**Finding the strain along [100] under uniaxial stress at which AlMo (Cmmm) reaches a target volume per atom**

The goal is a volume per atom of 15.177 Å³ for AlMo (Cmmm), within 0.009 Å³, by adjusting the strain along [100] under uniaxial stress. The runs below were done with PBEsol in CP2K. Of all the settings one might want, only 0, +1.5, +3 and +4.5 % can actually be computed.

The first run, at +3 %, gives 15.151 Å³. Here it helps to recall that stretching a crystal usually gives it more volume. The value is currently too low, so the next run uses +4.5 % and gives 15.194 Å³. The neighbouring settings +3 % and +4.5 % give results on either side of 15.177 Å³, but both miss the tolerance, and there is nothing in between to try. The better of the two is +4.5 %, with 15.194 Å³. Linear interpolation between them suggests the target would be reached at about +3.9 %.